Using r2SCAN+D3(BJ) in VASP, I vary the biaxial strain in the (0001) plane until the phonon-limited hole mobility at 300 K in the strained plane of WS2 (P6_3/mmc) is 1168.8 cm²/(V s) to within 30.0 cm²/(V s). Mobilities combine HSE06 bands (VASP) with GGA electron–phonon couplings (Quantum ESPRESSO). My runs have to be done at one of -0.75, 0, +0.75 and +1.5 %.

At 0 % the result is 1006.8 cm²/(V s). That is too low, and one run does not tell me which way to go, so I made a second run at +0.75 %. It gives 1185.6 cm²/(V s). This is within tolerance, so the search ends after two runs. I estimate by interpolation that exactly 1168.8 cm²/(V s) lies at about +0.680 %.